**Finding a crystal with a target electron affinity among films that contain oxygen**

Using VASP 6.6.1 with HSE03, we calculate the electron affinity of 9 films that contain oxygen one by one until one comes to 5.2 eV, within 0.1 eV. All crystals entered the calculations in structures previously relaxed with r2SCAN.

Known values of the band gap, from earlier calculations, are as follows:

| candidate | crystal structure | film | band gap (eV) |
|---|---|---|---|
| ZrHfTi2O8(100) | Imm2 | 10.1 Å | 3.0 |
| MgZnO2(11-20) | R3m | 8.1 Å | 3.2 |
| NbInO4(001) | P2/c | 5.1 Å | 3.8 |
| HfGeN2O(010) | Cc | 12.3 Å | 2.7 |
| Zn2AgBO4(100) | I-42m | 9.5 Å | 1.9 |
| TiSiO4(010) | Cmmm | 12.6 Å | 2.3 |
| ScOF(010) | P2_1/c | 5.1 Å | 3.3 |
| ZnO(110) | rock salt | 4.5 Å | 0.2 |
| BiVO4(001) | I4_1/a | 11.6 Å | 3.1 |

Among films that contain oxygen, a larger band gap has mostly gone with a smaller electron affinity in earlier results, and the search uses this as a guide.

The calculation for BiVO4(001), the first candidate, yields an electron affinity of 4.8 eV. The result falls short of the target. We move to a smaller band gap and take HfGeN2O(010) (2.7 eV), which yields 2.7 eV. Against the rule of thumb, HfGeN2O(010) took the value further from the target. The band gap alone does not decide the outcome, and we go on. To raise the value, the next candidate has a smaller band gap. This is ZnO(110) at 0.2 eV, giving 5.3 eV. The result is close enough to 5.2 eV, and this crystal completes the search.